The task is to find the biaxial strain in the (010) plane at which W2MoO9 (Cmmm) has a density of 5.54 g/cm³, to within 0.01 g/cm³. I use PBEsol in GPAW for the runs. Only the following settings can be used for a run: 0, +1, +2 and +3 %.

The run at 0 % comes first and gives 5.63 g/cm³. So far the result has been too high. Stretching a crystal usually lowers its density, which is why I chose +1 % for the next run. The result was 5.54 g/cm³. The value is within the tolerance, which completes the search in two runs.